Task: find which of 10 crystals that contain thallium has a minimum direct gap of 4.2 eV within 0.2 eV, calculating the minimum direct gap with HSE06 in VASP 6.6.1 for one candidate at a time. Each structure was first relaxed with PBE. The mean atomic mass, already known, is listed for each candidate:

```
candidate            structure  mean atomic mass (u)
AlTlF4                  I4/mcm                  51.2
TaTl3Se4                 I-43m                 138.7
TlSbTe2                   R-3m                 145.3
TiZnTl2S4                 C2/m                  81.3
TlPbI3        cubic perovskite                 158.5
Tl3As5O9                  P31m                  66.6
NbTl3Se4                 I-43m                 127.7
Ga4Tl4TeSe6S              Amm2                 108.1
Tl2SiF6                  Fm-3m                  61.2
Tl2SnAs2S6                 P-3                  79.1
```

Guide: for crystals that contain thallium, earlier results show a smaller minimum direct gap mostly where the mean atomic mass is higher.

Start with TlSbTe2: 0.4 eV. Too low. Next is Tl3As5O9, whose mean atomic mass is lower (66.6 u). Result: 4.2 eV. This crystal is therefore the answer, found after two runs.